### Search over share of Zr replaced by Nb for a chosen density of states near the Fermi level of ZrB2 (P6/mmm)

Calculations with PBEsol in VASP 6.6.1 were used to find at which share of Zr replaced by Nb the density of states near the Fermi level of ZrB2 (P6/mmm) came to 0.10 states/eV per atom, within 0.01 states/eV per atom. Calculations could be carried out only at 0, 33.3, 66.7 and 100 %.

The first run, at 66.7 %, gave 0.27 states/eV per atom.

The value lay above the target. Since a single run gave no direction, a second was made at 33.3 %, giving 0.20 states/eV per atom.

Since the previous step had not gone far enough, the next run went on to 0 %. It gave 0.10 states/eV per atom.

This was within the tolerance, and the search ended.